# Finding the pressure that gives Si3Ge4Sn (Amm2) a chosen lattice parameter b

The task: find the pressure at which Si3Ge4Sn (Amm2) has a lattice parameter b of 7.989 Å, to within 0.007 Å. We compute with PET-MAD-S 1.6 in UPET 0.3.1. The set of possible settings consists of 0, 1, 2, 3 and 4 GPa and nothing in between.

The search begins at 1 GPa, which gives 8.023 Å.

We know that pressure usually shortens the lattice parameters. With the current value too high, this points to 3 GPa, which yields 7.956 Å.

A linear estimate puts the target at about 2.0 GPa. The closest available setting is 2 GPa, which yields 7.988 Å.

The result meets the target 7.989 Å within the tolerance, and we stop here after three runs.